# Step by step: reaching a chosen mean nearest-neighbour distance in LaLuAl2O6 (I-42m) by changing the pressure

Here we search for the pressure that gives LaLuAl2O6 (I-42m) a mean nearest-neighbour distance of 1.986 Å, with a tolerance of 0.002 Å, by running PBE calculations in VASP. Runs are available at 0, 3, 6 and 12 GPa and at no other settings.

Starting at 0 GPa, the calculation returns 2.002 Å. A value that is too high can be corrected with some basic physics: pressure usually brings the atoms closer together. So we move to 3 GPa. This gives 1.993 Å. The straight line through our last two points crosses the target near 5.3 GPa. Running at 6 GPa, the closest setting, gives 1.985 Å. This lies within the tolerance, so we are done.